### Screening crystals that contain nickel for a required mean nearest-neighbour distance

Using PBEsol in SIESTA, we calculate the mean nearest-neighbour distance of 14 crystals that contain nickel one by one until we find a value within 0.020 Å of 2.037 Å. The mean atomic mass is already known for every candidate and is listed below.

```
candidate         mean atomic mass (u)
InNiAgAu (F-43m)                   120
Ni2PtRuSi4 (Pm)                     66
NiAuPdSn (P3m1)                    120
MgInNi2 (I4/mmm)                    64
NiSnSb2 (R3m)                      105
TiAlCoNi (P4mm)                     48
InNi2Cu (I4/mmm)                    74
Ni4Bi3Sb (P-3m1)                   123
Ni3PtSi4 (Cmmm)                     60
KYNiO3 (Imm2)                       39
TiCo2Ni (P4/mmm)                    56
NiPdSn8 (C222)                     111
NiCu2Sn (Cmcm)                      76
NiPd (P4/mmm)                       83
```

Among crystals that contain nickel, a higher mean atomic mass has mostly gone with a larger mean nearest-neighbour distance in earlier results, and this guides which candidate to try next.

Run 1: Ni2PtRuSi4, giving 2.344 Å.

That is above the target, so the next candidate should have a lower mean atomic mass: TiAlCoNi, whose mean atomic mass is 48 u. It gives 2.492 Å.

With TiAlCoNi, the value moved further from the target, which the rule of thumb did not predict. Mean atomic mass alone is not enough, so we keep searching. To bring the value down toward the target, we try a lower mean atomic mass. KYNiO3, at 39 u, gives 2.030 Å.

This crystal falls within the tolerance of the target, so the search ends with it.